Among 15 crystals that contain magnesium, we look for a band gap of 3.875 eV, with a tolerance of 0.200 eV. The band gap is calculated with r2SCAN in GPAW, one crystal after another. The table below lists the formation energy of each candidate, taken from earlier calculations.

| candidate | structure | formation energy (eV/atom) |
|---|---|---|
| MgGeP2 | I-42d | −0.4066 |
| MgHfAl2O6 | P4/mmm | −2.8789 |
| MgSc2C2 | P-6m2 | −0.0102 |
| Mg3SiSe | P3m1 | −0.4281 |
| Mg2TeS | P3m1 | −1.3023 |
| Y2MgAu2Sn | P3m1 | −0.7576 |
| Mg4PbBi2P2 | P4/mmm | −0.2682 |
| BaMgSi | P4/nmm | −0.4686 |
| LaMg | CsCl type | −0.1285 |
| K3MgCd2F9 | P-3m1 | −2.9675 |
| Mg2ZnAl3Sb3Te3 | Cm | −0.5458 |
| Mg6TeSe3S2 | Pm | −1.4435 |
| Mg3Zn4CdO8 | Pm | −2.0256 |
| CsKMgTe2 | P-4m2 | −0.8988 |
| MgTi2ZnO6 | C2/c | −2.8278 |

In earlier results for crystals that contain magnesium, a higher formation energy usually came with a smaller band gap. The search makes use of this.

For LaMg, the first candidate, the band gap is 0.000 eV. The result is below the target. Next is MgTi2ZnO6, with a lower formation energy of −2.8278 eV/atom, which gives 3.979 eV. The search ends here, since this crystal is the one sought.